Which of 8 crystals of space group Fd-3m has a formation energy of -0.385 eV/atom, within 0.050 eV/atom? We calculate the formation energy candidate by candidate with PBEsol+D3(BJ) in GPAW 26.7.0. We take the mean nearest-neighbour distance of each candidate from earlier calculations and collect it in the table below.

| candidate | mean nearest-neighbour distance (Å) |
|---|---|
| LiZn | 2.5722 |
| CO2 | 1.3656 |
| GeO2 | 1.7329 |
| SiO2 | 1.6155 |
| LiCd | 2.7965 |
| SnO2 | 1.9068 |
| LiGa | 2.6328 |
| LiAl | 2.6987 |

The choice follows a trend seen in earlier results for crystals of space group Fd-3m. Those with a larger mean nearest-neighbour distance mostly also have a higher formation energy. We begin with SiO2 and find -2.737 eV/atom. The result lies below the target. We move to a larger mean nearest-neighbour distance and choose LiAl (2.6987 Å), which yields -0.185 eV/atom. A straight line through the last two results puts the target at a mean nearest-neighbour distance of about 2.6138 Å. Among the remaining candidates LiGa comes nearest (2.6328 Å), and it gives -0.388 eV/atom. This crystal matches the target of -0.385 eV/atom, and the search stops after three runs.